Screening of crystals of space group Imm2 for a target band gap

A search is made among 12 crystals of space group Imm2 for a band gap of 2.2 eV, within 0.2 eV. One candidate at a time is calculated, with HSE06 in VASP. The geometries used here come from an earlier relaxation with PBEsol. Listed below is the mean atomic mass of each candidate, known beforehand.

```
candidate   mean atomic mass (u)
InB2Sb2As                   75.8
ScAl2GaO6                   26.5
Al4BSb5                     72.8
Ba2Sr2BiSb                 130.1
CaSc2TiO6                   27.4
Al3GaSbAs3                  62.1
SnPb2TeSe2                 136.4
Al2GaAs2P                   50.8
LaScAl2O6                   33.4
ZrSiGeSnO8                  36.6
AlIn4Sb5                   109.5
Zn5TeSeS3                   63.0
```

Among crystals of space group Imm2, a higher mean atomic mass has mostly gone with a smaller band gap in earlier results. The choice is guided by this.

1. ZrSiGeSnO8 is calculated first. Its band gap comes out as 3.8 eV.
2. The value lies above the target. A higher mean atomic mass is therefore sought, and Al4BSb5, at 72.8 u, gives 1.1 eV.
3. The last two results, joined by a straight line, point to a mean atomic mass of about 58.1 u. Nearest among those left is Al3GaSbAs3 (62.1 u), which gives 1.0 eV.
4. Against the rule of thumb, Al3GaSbAs3 moved the result away from the target. Clearly the mean atomic mass is not the only factor, and the search goes on. To bring the result up, Al2GaAs2P is calculated next, with a lower mean atomic mass of 50.8 u. It gives 2.1 eV.

The crystal sought has been found.